The question was at which strain along [100] under uniaxial stress the mean nearest-neighbour distance of Al2GaB3N6 (Cm) reaches 1.655 Å, within 0.001 Å. We answered it with SevenNet-0+D3(BJ) calculations in SevenNet. The possible settings were -3, -1.5, 0, +1.5 and +3 %, and runs were restricted to these.

At −3 %, the first calculation gave 1.649 Å. Because stretching a crystal usually moves its atoms apart and the last result was too low, the next setting followed directly: −1.5 %. Its run gave 1.655 Å. This was within the tolerance, so the search ended after two runs.